At what biaxial strain in the (001) plane does the mean nearest-neighbour distance of YSc5N6 (Pmmm) reach 2.2676 Å, within 0.0020 Å? Calculations with r2SCAN in VASP 6.6.1 answer this. Only -1.6, -0.8, 0, +0.8 and +1.6 % are open to calculation.

The first run, at 0 %, gives 2.2602 Å. So far the result is too low. We know that stretching a crystal usually moves its atoms apart. That points to +1.6 %, which gives 2.2767 Å.

A straight line through the last two runs reaches the target near +0.72 %. The nearest available setting is +0.8 %, which gives 2.2682 Å. This meets the target, 2.2676 Å, within the tolerance. The search took three runs.